Which of 11 crystals of space group I-4 has a Debye temperature of 310.43 K, within 20.00 K? Candidates were calculated one after another with MACE-MPA-0 in MACE 0.3.16. The mean atomic mass of each candidate is already known and listed below.

```
candidate    mean atomic mass (u)
Ga2CdO4                     45.12
NaGa2AgSe4                  73.27
AlGa4N5                     37.59
In2CdTe4                   121.78
ZnCdSn2As4                  89.36
Sc2CuAgS4                   48.70
Al4AsP3O16                  22.16
BeCdSnPbAs4                 93.38
AlAgSnTe4                  109.14
BeAg2PbSe4                  93.48
ScAl2InN4                   33.72
```

Among crystals of space group I-4, a higher mean atomic mass has mostly gone with a lower Debye temperature in earlier results. The search was guided by this relation.

We began with Al4AsP3O16, whose Debye temperature comes out as 404.61 K. With the value above the target, we turned to AlGa4N5, whose mean atomic mass is higher at 37.59 u, giving 624.87 K. The result for AlGa4N5 moved away from the target, contrary to the rule of thumb, so the mean atomic mass is evidently not the only factor. The search continues. Next, BeAg2PbSe4 was chosen for its higher mean atomic mass of 93.48 u, since the previous value was too high. It yields 160.24 K. Following the linear estimate of about 75.41 u for the mean atomic mass, the next candidate was NaGa2AgSe4 (73.27 u), which yields 175.91 K. The result falls short of the target. Moving to a lower mean atomic mass, we calculated Ga2CdO4 (45.12 u) and obtained 319.63 K. This crystal is therefore the one sought, and the search ended after five runs.